For a set of 10 crystals that contain sulfur, a candidate with a maximum zone-centre phonon frequency without LO shift of 249 cm⁻¹, within 10 cm⁻¹, was sought. The calculations were performed with the unnamed plane-wave code and r2SCAN, one candidate at a time.

Values of the volume per atom are available from earlier calculations for all candidates and are collected in the following table.

```
candidate           volume per atom (Å³)
Hg4Te2SeS (P3m1)                    31.6
ZnCd2S3 (P3m1)                      23.4
Pb4Se3S (P-6m2)                     35.1
Zn4CdSe2S3 (R3m)                    21.9
Ta2S5 (C2/c)                        21.9
In2Se2S (Imm2)                      29.0
Zn3TeS2 (P3m1)                      22.4
ZnCu2SiSe2S2 (C2)                   19.4
ZnCu2SiS4 (Pmn2_1)                  17.9
CuBiS2 (Pnma)                       22.0
```

Among crystals that contain sulfur, a larger volume per atom has been found in earlier results to go mostly with a lower maximum zone-centre phonon frequency without LO shift, and the selection was guided accordingly.

The first candidate was In2Se2S, for which a maximum zone-centre phonon frequency without LO shift of 345 cm⁻¹ was obtained. The value being above the target, the next candidate was Pb4Se3S, which has a larger volume per atom (35.1 Å³). It gave 177 cm⁻¹. According to a linear estimate, the target corresponded to a volume per atom of about 32.5 Å³. The next candidate was Hg4Te2SeS (31.6 Å³), which gave 236 cm⁻¹. The search was ended without a match after three runs. From the results obtained and the rule used to guide the search, the wanted crystal would be expected to have a volume per atom between 29.0 Å³ and 31.6 Å³, but none of the untried candidates falls within this interval. The closest value was found for Hg4Te2SeS, at 236 cm⁻¹.